The search covers 11 sheets that contain selenium, with a minimum direct gap of 1.28 eV, within 0.05 eV, as the aim. One candidate at a time is calculated with PBE+D3(BJ) in Quantum ESPRESSO 7.5. The mean nearest-neighbour distance of each candidate, known from earlier calculations, is listed below.

```
candidate                    form  mean nearest-neighbour distance (Å)
GaSbTeSe2            single layer                                2.763
GaSe                 single layer                                2.462
Bi2TeSe2     parallel, Se over Bi                                2.941
In2SeS     turned 180°, S over In                                2.596
InSe         parallel, Se over Se                                2.659
Bi2Te2Se     parallel, Te over Se                                3.051
Ga2SeS     turned 180°, S over Se                                2.409
Sn4SeS7                  2 layers                                2.596
BiSbSe3                  2 layers                                2.861
GaInSe2      parallel, Se over Ga                                2.574
Bi2Se3                   2 layers                                2.902
```

In sheets that contain selenium, as earlier results show, the minimum direct gap mostly falls as the mean nearest-neighbour distance rises, being smaller where the mean nearest-neighbour distance is larger, and the choice follows this.

The first candidate is GaSbTeSe2, with a minimum direct gap of 0.81 eV. Since the result is too low, In2SeS is taken next, with its smaller mean nearest-neighbour distance of 2.596 Å. It gives 1.25 eV. The result meets the target of 1.28 eV within the tolerance, so this is the crystal sought.